This search looks for the biaxial strain in its plane at which the ionisation energy of TiMnCl6 (single layer) comes to 6.229 eV, within 0.010 eV. Each run uses PBEsol in GPAW. Only the values -2.4, -1.2, 0, +1.2 and +2.4 % can be sampled in the calculations.

The search begins at 0 %, which gives 6.183 eV. The value is too low. With one run, the direction is not yet known. A second run at +1.2 % gives 6.232 eV.

The value is within the tolerance. No further runs are needed. The search took two runs. Interpolation between the runs gives about +1.13 % for a value of exactly 6.229 eV.